This section looks for a crystal among 9 crystals of space group Fmm2 that contain oxygen whose band gap is 4.795 eV, give or take 0.100 eV. Candidates are calculated one by one with PBE in CP2K. The crystal structures had been relaxed beforehand with PBEsol.

Each candidate's mean atomic mass is known in advance, as the following table shows.

\begin{tabular}{lr}
\hline
candidate & mean atomic mass (u) \\
\hline
Zr2HfSnSe2O6 & 61.1 \\
HfSi3O8 & 32.6 \\
Sr2Ca2Al6O13 & 27.2 \\
Si3SnO8 & 27.6 \\
Li4CuAgAu2O4 & 54.8 \\
Zr2HfSnS2O6 & 53.3 \\
Zr2HfSnTe2O6 & 69.2 \\
Si3GeO8 & 23.7 \\
Hf3SnO8 & 65.2 \\
\hline
\end{tabular}

Among crystals of space group Fmm2 that contain oxygen, earlier results indicate that the mean atomic mass and the band gap tend to move in opposite directions. This is used to guide the choice.

We begin with Zr2HfSnTe2O6, whose band gap comes out as 0.000 eV.

Too low, so a lower mean atomic mass is called for. The next choice is Si3GeO8, at 23.7 u, and it yields 4.743 eV.

That makes it the crystal the search was after, and it ends after two runs.